Let's find a crystal among 12 crystals of three elements whose band gap is 2.5 eV, within 0.2 eV. We run CP2K with LDA on one candidate at a time. We took the structures as relaxed with PBE and did not relax them again.

To guide the choice we have the mean atomic mass for all candidates, as listed here.

```
candidate	structure	mean atomic mass (u)
MnCd2Cu	P4/mmm	85.83
LaAlO3	cubic perovskite	42.78
Al5In4Ni6	R3	63.09
CoSb2O4	P4_2/mbc	52.35
Mn3SnN	R-3m	59.51
ScInO3	R32	41.55
Mn2CdHg	Heusler	105.72
CdAl2O4	spinel	32.91
ScHO2	Pnma	19.49
K4ZnP2	R-3m	40.53
Si5GeN8	Pm	23.22
AlGaO3	R3c	28.94
```

Among crystals of three elements, earlier results show that a higher mean atomic mass mostly comes with a smaller band gap. This guides which candidate we try next.

First up is K4ZnP2, with a band gap of 0.8 eV. As the result falls short of the target, ScHO2, with a lower mean atomic mass of 19.49 u, is calculated next and gives 4.5 eV. The linear estimate from the last two results is a mean atomic mass of about 30.86 u. We take AlGaO3 (28.94 u), the closest one left, and get 3.5 eV. Too high. CdAl2O4, whose mean atomic mass is 32.91 u, is higher in mean atomic mass and gives 2.5 eV. That matches the target of 2.5 eV, and we can stop after four runs.